Identification of a crystal with a target maximum zone-centre phonon frequency without LO shift among crystals that contain tin

The question to be answered is which of 13 crystals that contain tin has a maximum zone-centre phonon frequency without LO shift of 294 cm⁻¹, within 40 cm⁻¹. The maximum zone-centre phonon frequency without LO shift is calculated for one candidate at a time with PBEsol in the unnamed code.

For each candidate, the volume per atom has been calculated previously. These values are collected in the table.

| candidate | structure | volume per atom (Å³) |
|---|---|---|
| Th2Sn | I4/mcm | 30.0 |
| ZrHfGeSnO8 | I-4 | 10.9 |
| Sn2SN2 | P6_3/mmc | 14.9 |
| Ge5Sn | Imm2 | 24.7 |
| SrCaSn2O6 | Fm-3m | 13.2 |
| MoSnO4 | Cmmm | 11.8 |
| Si4SnC5 | Cm | 11.3 |
| SnPb6Te7 | R-3m | 33.1 |
| Si3Sn5 | P-43m | 28.8 |
| Sn3CO8 | C2 | 12.4 |
| SnPb3O6 | R-3 | 14.4 |
| Sn6Te2Se3S | P3m1 | 27.3 |
| SnCO4 | C2/m | 13.2 |

Among crystals that contain tin, a larger volume per atom has mostly been found to go with a lower maximum zone-centre phonon frequency without LO shift. The choice of candidates is guided accordingly.

For SnPb3O6, taken first, the maximum zone-centre phonon frequency without LO shift comes out as 636 cm⁻¹. Since the result exceeds the target, the next candidate should have a larger volume per atom. Ge5Sn is chosen (24.7 Å³), and 277 cm⁻¹ is obtained. This crystal is therefore the one sought, and the search is ended.